# Finding the biaxial strain in the (001) plane that gives Nb3Al5 (Pmmm) the wanted mean nearest-neighbour distance

I want to know at which biaxial strain in the (001) plane the mean nearest-neighbour distance of Nb3Al5 (Pmmm) comes to 2.7292 Å, within 0.0030 Å. To find out, I run PBEsol calculations in VASP. For this question, I am limited to -1.5, -0.75, 0, +0.75 and +1.5 %.

A run at +1.5 % comes first, and it yields 2.7571 Å.

My result is too high at this point. Since stretching a crystal usually moves its atoms apart, the next setting should be 0 %. It gives 2.7468 Å.

Going in the same direction, I try -0.75 % next, since the last step did not go far enough. It gives 2.7378 Å.

A linear estimate based on the last two runs gives about -1.47 %. Since -1.5 % is the nearest setting available, I run it and find 2.7233 Å.

I have to stop here without a setting that works. The target, 2.7292 Å, falls between the results for -1.5 % and -0.75 %, and these are adjacent settings. The nearer result belongs to -1.5 % (2.7233 Å). Linear interpolation gives about -1.19 % for the target.